## Matching a target effective hole mass within a set of crystals of four elements

Which of 10 crystals of four elements has an effective hole mass of 0.62 mₑ, within 0.05 mₑ? We calculate the effective hole mass with LDA in SIESTA, one candidate at a time. Before these calculations, all structures were relaxed with HSE06.

From earlier calculations we already know the minimum direct gap of every candidate. Here they are:

\begin{tabular}{lr}
\hline
candidate & minimum direct gap (eV) \\
\hline
ScHfTaO6 (P4\_2nm) & 3.34 \\
RbGaSbH (P3m1) & 0.54 \\
MgAlNO (Pmc2\_1) & 3.31 \\
AlGaCu2Se4 (I-4) & 0.60 \\
MgSnAsP (I2\_12\_12\_1) & 0.82 \\
AlCdNO (Pmc2\_1) & 1.55 \\
KMg4As2P (P4/mmm) & 1.47 \\
AlHgNO (Pmma) & 2.29 \\
Li2AlGaSe4 (I-4) & 2.49 \\
Zn2Cd2SeS3 (R3m) & 1.10 \\
\hline
\end{tabular}

Earlier results tell us something useful here: among crystals of four elements, the effective hole mass is mostly larger when the minimum direct gap is larger. The choice of candidates follows this trend. Our first run is for ScHfTaO6, which gives 1.97 mₑ. Too high. Next is Zn2Cd2SeS3, whose minimum direct gap is smaller, at 1.10 eV. Its result is 0.28 mₑ. A straight line through the last two results puts the target at a minimum direct gap of about 1.55 eV. Of the remaining candidates, AlCdNO (1.55 eV) comes nearest, and it gives 1.02 mₑ. A linear estimate gives a minimum direct gap of about 1.31 eV for the target. The nearest remaining candidate is KMg4As2P (1.47 eV), which gives 0.63 mₑ. This is within the tolerance, so this crystal is the one we were looking for.